The minimum direct gap of crystals that contain lanthanum: locating a match

We search among 12 crystals that contain lanthanum for one with a minimum direct gap of 2.9 eV within 0.1 eV, computing one candidate after the other with HSE06 in the unnamed code. The calculations start from structures already relaxed with r2SCAN. The mean atomic mass is known beforehand for every candidate, as the table shows.

```
candidate  structure  mean atomic mass (u)
LaTaO4        Cmc2_1                  64.0
LaTaSe4       Cmc2_1                 106.0
LaYO3          P-3m1                  55.2
LaAl2BiO6        R32                  49.8
LaInSe3         Pnma                  98.1
LaLuSc2O6      I-42m                  50.0
LaScAl2O6        R32                  33.4
LaLuSe3         Pnma                 110.2
LaYSe3          Pnma                  92.9
Ba2LaNbO6       C2/m                  60.2
La2MgTiO6        R-3                  44.6
LaYGa2O6       I-42m                  46.3
```

For crystals that contain lanthanum, earlier results link a higher mean atomic mass mostly to a smaller minimum direct gap. We pick candidates with this in mind. First we compute LaYO3 and find a minimum direct gap of 5.2 eV. We need a higher mean atomic mass and take LaYSe3, with 92.9 u. It returns 2.9 eV. That matches the target 2.9 eV within the tolerance, and the search stops at this crystal after two runs.